At which biaxial strain in the (0001) plane does the density of Ge2BiSbTe5 (R3m) reach 6.646 g/cm³, within 0.007 g/cm³? rev-vdW-DF2 calculations in Quantum ESPRESSO answer this. Only the settings -1.5, -1, -0.5 and 0 % can be computed.

Starting at 0 %, the value is 6.582 g/cm³. It is known that stretching a crystal usually lowers its density. The value so far is too low, so the search continues with -0.5 %, which yields 6.625 g/cm³. The last step went the right way but not far enough. The next run, further on at -1 %, gives 6.661 g/cm³. No available setting reaches 6.646 g/cm³ within tolerance. The target lies between the results for -1 % and -0.5 %, and -1 % is the closer, at 6.661 g/cm³. A linear estimate places the target at about -0.79 %.

The runs, in the order performed, are as follows.

| strain (%) | density (g/cm³) |
|---|---|
| 0 | 6.582 |
| -0.5 | 6.625 |
| -1 | 6.661 |